Which of the films that contain platinum meets the density of states near the Fermi level target

Goal: find which of 14 films that contain platinum has a density of states near the Fermi level of 0.886 states/eV per atom, within 0.020 states/eV per atom. The density of states near the Fermi level is calculated for one candidate at a time with r2SCAN in VASP 6.6.1.

The candidates, with mean nearest-neighbour distance as known from earlier calculations:

```
candidate      crystal structure    film  mean nearest-neighbour distance (Å)
TaPt3(100)                  Pmmn   6.8 Å                               2.6970
PtIrSiGe(100)             Pmn2_1   5.4 Å                               2.3891
LiLu2Pt(110)             Heusler   9.6 Å                               2.9045
PdPtSi2(010)              Pmc2_1  18.0 Å                               2.4088
CuPt2W(110)               P4/mmm   3.9 Å                               2.6031
CoPtSi2(010)              Pmc2_1  17.7 Å                               2.2803
YGaPt(10-10)               P-62m  18.9 Å                               2.7386
AlPt(001)                  P2_13   7.3 Å                               2.5246
CoPtO2(11-20)               R-3m   4.2 Å                               1.8827
Pt2Mo(001)                  Immm   8.3 Å                               2.7037
PdPtSi(010)                 Amm2   3.7 Å                               2.3389
PdPt(110)                 P4/mmm   5.8 Å                               2.7183
BaPtSi3(100)                I4mm   6.6 Å                               2.6237
Pt2SiGe(100)              Pmn2_1   3.6 Å                               2.4328
```

For films that contain platinum, earlier calculations found a higher density of states near the Fermi level mostly where the mean nearest-neighbour distance is larger. The next candidate is picked on that basis.

PtIrSiGe(100) is calculated first and gives 0.416 states/eV per atom. Since the value is too low, Pt2Mo(001) is tried next for its larger mean nearest-neighbour distance of 2.7037 Å. It gives 0.875 states/eV per atom. Close enough to 0.886 states/eV per atom, so this crystal is the one looked for.